The question is which of 9 crystals that contain nickel has a maximum zone-centre phonon frequency without LO shift of 203 cm⁻¹, within 6 cm⁻¹. The maximum zone-centre phonon frequency without LO shift was calculated for one candidate at a time, with PBEsol in the unnamed code. Each candidate's mean atomic mass, which was available beforehand, is given below.

```
candidate,structure,mean atomic mass (u)
NiSe,NiAs type,68.8
Ni3Sn,Fm-3m,73.7
InNiCu,I4mm,79.0
Al6CoNiCu2,P3m1,40.7
NbNiSi,half-Heusler,59.9
Mg3Ni3As4,P-43m,54.9
NiPbC,half-Heusler,92.6
Ni5Si3Ge2,P4/mmm,52.3
Al3NiCuRu,P4mm,50.7
```

Among crystals that contain nickel, a higher mean atomic mass has generally gone together with a lower maximum zone-centre phonon frequency without LO shift in earlier results. The selection here is guided accordingly.

1. For the first candidate, Mg3Ni3As4, the maximum zone-centre phonon frequency without LO shift comes out as 295 cm⁻¹.
2. That is too high, so the next candidate should have a higher mean atomic mass: Ni3Sn, at 73.7 u. It gave 240 cm⁻¹.
3. Since the result is above the target, I chose a crystal with a higher mean atomic mass, namely InNiCu (79.0 u), which gave 204 cm⁻¹.

The result agrees with 203 cm⁻¹, which identifies this crystal as the one sought.